Calculations with PET-OMat-S in UPET are used to establish the biaxial strain in the (001) plane that gives ZnCd3Se3S (Pm) a volume per atom of 27.33 Å³, to within 0.03 Å³. Calculations are available only at the settings 0, +0.8, +1.6 and +2.4 %.

The search is begun at +1.6 %, where 27.75 Å³ is found.

A value that is too high has been obtained up to this point. Given that stretching a crystal usually gives it more volume, the next run is made at +0.8 %. The result is 27.53 Å³.

A linear estimate from the last two results places the target near +0.07 %. The closest setting available is 0 %, which yields 27.31 Å³.

The tolerance is met, and no further runs are needed. In all, three runs were made.